Worked exercise: finding the biaxial strain in the (110) plane that gives Li2O (antifluorite) a chosen minimum optical phonon frequency

Problem: at which biaxial strain in the (110) plane does the minimum optical phonon frequency of Li2O (antifluorite) reach 391.6 cm⁻¹, within 3.0 cm⁻¹? We answer this with calculations using AM05 in VASP. Only the settings 0, +0.8, +1.6 and +2.4 % are available for the calculations.

We begin at 0 %. The result is 432.1 cm⁻¹. The first setting lies at the end of the range. Its value is too high. So the search continues on the one side that is left, with +0.8 %. This gives 411.8 cm⁻¹.

From the last two points, a straight line predicts the target at roughly +1.60 %. We choose +1.6 %, which is closest. The result is 391.6 cm⁻¹. The result agrees with the target 391.6 cm⁻¹ within the tolerance. We stop after three runs.